The question is which of 13 crystals that contain germanium has a minimum direct gap of 0.450 eV, within 0.100 eV. I calculated candidates one at a time using GLLB-SC in GPAW 26.7.0. Structure relaxation was done earlier with PBE+D3(BJ), and I kept those structures here.

The candidates, with their known mean atomic mass:

| candidate | mean atomic mass (u) |
|---|---|
| HfTi2GeO8 (Pmm2) | 40 |
| HfTiGe2O8 (Pmm2) | 42 |
| ZrGeTe4 (Cmc2_1) | 112 |
| MgGeO3 (P4mm) | 29 |
| Si4GeC7 (P-6) | 22 |
| GeS2 (P4_2/nmc) | 46 |
| GePbAsP (R3m) | 96 |
| ZnGeBr6 (R3) | 77 |
| MoGeN2F4 (Amm2) | 34 |
| SiGeAs2Cl2 (C2) | 54 |
| ZrHfGe2O8 (Pmm2) | 45 |
| GeSe2 (Ibam) | 77 |
| GeC (R-3m) | 42 |

In earlier results for crystals that contain germanium, the minimum direct gap is mostly smaller when the mean atomic mass is higher. This trend guides the choice.

First candidate: GeC, with 2.211 eV. Since the result is above the target, I picked ZnGeBr6, with a higher mean atomic mass of 77 u. Its result is 2.631 eV. ZnGeBr6 broke the rule of thumb, moving away from the target, so mean atomic mass is only a rough guide. The search continued. To bring the value down I chose ZrGeTe4, with a higher mean atomic mass (112 u). It gives 0.504 eV. This crystal fits the target within the tolerance, and I stopped the search after three runs.